Finding the pressure that gives LiV4BiO12 (P-1) a target lattice parameter c

Using LDA+U in SIESTA 5.4.2, we looked for the pressure at which the lattice parameter c of LiV4BiO12 (P-1) equals 7.04 Å to within 0.01 Å. The settings open to us are 0, 2.5, 5, 7.5 and 10 GPa, and no runs are possible in between.

Starting from 0 GPa, the result is 7.07 Å. Our current value is too high. Physics points the way here: pressure usually shortens the lattice parameters. Following that, we moved to 5 GPa and obtained 7.01 Å. Fitting a straight line through the two most recent results gives about 2.5 GPa, and the nearest setting, 2.5 GPa, yields 7.04 Å. The result is within the tolerance, which completes the search after three runs.

Taken together, the calculations above make up the following sequence of runs.

```
pressure (GPa)	c (Å)
0	7.07
5	7.01
2.5	7.04
```